### Finding the share of Eu replaced by Lu that gives Eu2CdHg (Heusler) the wanted mean nearest-neighbour distance

This memo describes a search for the share of Eu replaced by Lu at which Eu2CdHg (Heusler) has a mean nearest-neighbour distance of 3.168 Å, within 0.007 Å. Each run is a calculation with PBE in VASP. The available settings are limited to 0, 25, 50, 75 and 100 %, and no runs are possible between or beyond them.

A first run at 50 % gives 3.273 Å. Since the result is too high and the direction is not known from a single run, we try 0 %. This gives 3.383 Å. A straight line through the last two runs reaches the target at about 98 %. The nearest available setting is 100 %, which gives 3.173 Å. The value falls within the tolerance of the target, which completes the search in three runs.

A complete record of the runs, kept in the order in which they were made, is given below.

```
share replaced (%)  mean nearest-neighbour distance (Å)
50                                                3.273
0                                                 3.383
100                                               3.173
```